## Choice of strain along [001] under uniaxial stress for a target mean nearest-neighbour distance in Ba3HfTi2O9 (P4/mmm)

This entry determines, by MACE-MPA-0 calculations in MACE, the strain along [001] under uniaxial stress at which Ba3HfTi2O9 (P4/mmm) attains a mean nearest-neighbour distance of 2.199 Å within 0.001 Å. The available settings are limited to -1, 0, +1 and +2 %. No other settings can be run.

At 0 % the result is 2.187 Å.

So far the result is too low. It is known that stretching a crystal usually moves its atoms apart. This points me to +1 %, and that run gives 2.193 Å.

On a straight line through the last two runs the target lies at about +2.0 %, so I go to +2 %, the nearest setting on offer. It gives 2.199 Å.

The result falls inside the tolerance, and I stop the search at this point.